Target band gap of Zn2NiO3 (P-3m1): scan over biaxial strain in the (0001) plane

Calculations with PBE in the unnamed code were run for Zn2NiO3 (P-3m1) to find the biaxial strain in the (0001) plane giving a band gap of 0.70 eV, within 0.01 eV. Only the settings -3, -2, -1 and 0 % were accessible to the calculations.

Starting at 0 %, the calculation returned 0.56 eV. The opening run sat at one end of the range of settings, and its result was too low. That left settings on one side only, and the run at -1 % that followed gave 0.61 eV.

The last two runs, joined by a straight line, pointed to about -2.8 %. The next run was therefore made at -3 %, the nearest available setting, and gave 0.70 eV. This was within the tolerance, and the search ended there.